**Searching films with (11-20) faces for a wanted surface energy**

This entry follows a search through 8 films with (11-20) faces for a surface energy of 1.20 J/m², within 0.08 J/m². Each candidate is calculated in turn with PBEsol, using the unnamed code. Here is the mean nearest-neighbour distance for each candidate, taken from earlier calculations.

| candidate | crystal structure | film | mean nearest-neighbour distance (Å) |
|---|---|---|---|
| CoAg(11-20) | WC type | 8.0 Å | 2.4366 |
| La2Al2I(11-20) | P6_3/mmc | 4.4 Å | 2.9270 |
| Li4Ag2PbBi(11-20) | R3m | 11.8 Å | 2.7574 |
| TaSiC2(11-20) | P3m1 | 6.4 Å | 1.8970 |
| NiPdSi4(11-20) | R-3m | 5.9 Å | 2.3488 |
| TiV3Al2C2(11-20) | P3m1 | 4.4 Å | 2.1195 |
| K4PdPt(11-20) | R-3m | 5.4 Å | 3.1156 |
| NbVC2(11-20) | P-6m2 | 8.8 Å | 2.0344 |

In earlier results for films with (11-20) faces, the ones with a larger mean nearest-neighbour distance have mostly had a lower surface energy. We use this to pick the next candidate.

A first calculation for NbVC2(11-20) gives a surface energy of 2.66 J/m².

Since that is too high, we pick La2Al2I(11-20), whose mean nearest-neighbour distance is larger at 2.9270 Å. Its result is 0.96 J/m².

A linear estimate from the last two results points to a mean nearest-neighbour distance of about 2.8010 Å. The closest remaining candidate is Li4Ag2PbBi(11-20), at 2.7574 Å, and it gives 0.64 J/m².

With Li4Ag2PbBi(11-20), the result moved away from the target instead of toward it. The mean nearest-neighbour distance isn't all that counts, so we go on with the search. Since that is too low, we pick CoAg(11-20), whose mean nearest-neighbour distance is smaller at 2.4366 Å. Its result is 1.22 J/m².

That matches the target of 1.20 J/m², so the search ends here.